**Matching a prescribed maximum zone-centre phonon frequency without LO shift within elemental crystals**

Which of 14 elemental crystals has a maximum zone-centre phonon frequency without LO shift of 268 cm⁻¹, to within 10 cm⁻¹? The maximum zone-centre phonon frequency without LO shift is obtained candidate by candidate from MEAM calculations in LAMMPS.

The table below lists the mean nearest-neighbour distance of each candidate, taken from earlier calculations.

```
candidate,structure,mean nearest-neighbour distance (Å)
Cu,hcp,2.55
Mg,hcp,3.19
Pd,P6_3/mmc,2.75
Pd,Fd-3m,2.72
Al,P6_3/mmc,2.84
Si,diamond,2.35
C,diamond,1.54
Ir,hcp,2.71
Y,hcp,3.57
Li,hcp,3.11
Co,hcp,2.50
Rh,hcp,2.68
Li,R-3m,3.11
Pd,hcp,2.74
```

In earlier work on elemental crystals, crystals with a larger mean nearest-neighbour distance were mostly found to have a lower maximum zone-centre phonon frequency without LO shift. The search uses this tendency to select candidates.

1. The search begins with Cu, whose maximum zone-centre phonon frequency without LO shift comes out as 219 cm⁻¹.
2. As the result falls short of the target, the next candidate has a smaller mean nearest-neighbour distance. This is Si, at 2.35 Å, which gives 514 cm⁻¹.
3. By a linear estimate, the target corresponds to a mean nearest-neighbour distance of about 2.52 Å. Co, whose mean nearest-neighbour distance of 2.50 Å is nearest among the remaining candidates, yields 269 cm⁻¹.

This crystal is therefore the one sought, and the search ends.